At which share of O replaced by P does the distance to the site's neighbours of La2O3 (P-3m1) reach 2.7783 Å, within 0.0300 Å? Calculations with PBE in the unnamed plane-wave code are used to answer this question. Calculations are available only at the following settings: 0, 5.56, 11.11 and 16.67 %.

Starting at 16.67 % gives a value of 3.0111 Å.
Since the first run already used an extreme setting and its result came out too high, there was no choice about the direction of the next step. That step was 11.11 %, with a result of 2.8702 Å.
The two latest results, joined by a straight line, suggest about 7.5 %. At 5.56 %, the closest available value, the calculation gives 2.7790 Å.
The result falls within the tolerance, which concludes the search.